Runs with AM05 in SIESTA were carried out on TiSn2Pb3O9 (Pm) to find the biaxial strain in the (001) plane that gives a minimum direct gap of 1.79 eV, within 0.02 eV. Relaxation of the crystal structures was carried out earlier with PBEsol. Calculations can be carried out only at the following settings: -0.8, 0, +0.8 and +1.6 %.

A first run was made at +1.6 %, giving 1.52 eV. As the value from the first run, made at the edge of the available settings, was too low, only settings on one side are left to be considered. The run with +0.8 % gives 1.65 eV.

According to a straight line through the last two points, the target lies at about -0.06 %. A run at the nearest setting, 0 %, yielded 1.79 eV. The result lies within the tolerance of the target, and no further runs are made. In total, three runs were required.